Using PBEsol in VASP, we calculate the substitution energy of one candidate after another from 15 cadmium-doped crystals until one comes within 0.100 eV of 3.886 eV. The table below lists the change in volume per atom of each candidate, taken from earlier calculations.

```
candidate  crystal structure                      defect  change in volume (%)
GaInP2                   R3m  Cd-doped, cell of 32 atoms                -0.400
LuAl3               P6_3/mmc  Cd-doped, cell of 24 atoms                 1.068
Ti3Al8Mo                Imm2  Cd-doped, cell of 24 atoms                 1.314
Ag3Sb                   Pmm2  Cd-doped, cell of 32 atoms                 0.765
Na2SO4                  Fddd  Cd-doped, cell of 28 atoms                 3.361
AlGaInN3                P3m1  Cd-doped, cell of 36 atoms                -0.351
MgHfB4                  Pmmm  Cd-doped, cell of 24 atoms                 1.422
Al5CoW2               P4/mmm  Cd-doped, cell of 32 atoms                 1.223
Mg2WB6                P6/mmm  Cd-doped, cell of 36 atoms                 1.478
LiMgVO4                 Cmcm  Cd-doped, cell of 28 atoms                 3.663
InAlN2                  P3m1  Cd-doped, cell of 36 atoms                 2.059
Al4CuPt                 R-3m  Cd-doped, cell of 24 atoms                 1.691
Ga2InCuO4              P-6m2  Cd-doped, cell of 32 atoms                 3.288
V3Al                   Pm-3n  Cd-doped, cell of 32 atoms                 1.018
MgZn3O4                 P3m1  Cd-doped, cell of 32 atoms                 2.055
```

Within cadmium-doped crystals, earlier calculations suggest that a larger change in volume per atom usually comes with a higher substitution energy. That tendency guides which candidate is tried next. The first candidate is Cd-doped AlGaInN3, whose substitution energy comes out as 1.748 eV. The result is below the target. We therefore move to a larger change in volume per atom and take Cd-doped Mg2WB6 (1.478 %), which gives 2.207 eV. As the result lies below the target, the next choice is Cd-doped Ga2InCuO4, with a larger change in volume per atom of 3.288 %. It gives 3.478 eV. Since the value falls short of the target, the next candidate should have a larger change in volume per atom. This is Cd-doped LiMgVO4, at 3.663 %, which yields 3.823 eV. This crystal is therefore the one we were looking for, and no further candidates need checking.